Which biaxial strain in the (001) plane brings the density of LiI (rock salt) to 4.37 g/cm³, within 0.01 g/cm³? The answer is sought with PBEsol in Quantum ESPRESSO 7.5. Calculations are available only at the following settings: -1.5, -0.75, 0, +0.75 and +1.5 %.

We start at 0 % and obtain 4.32 g/cm³.

The value so far is too low. Since stretching a crystal usually lowers its density, the next run moves to -0.75 %, which gives 4.37 g/cm³. The search is complete, since the result now meets the target of 4.37 g/cm³ within the tolerance. It used two runs.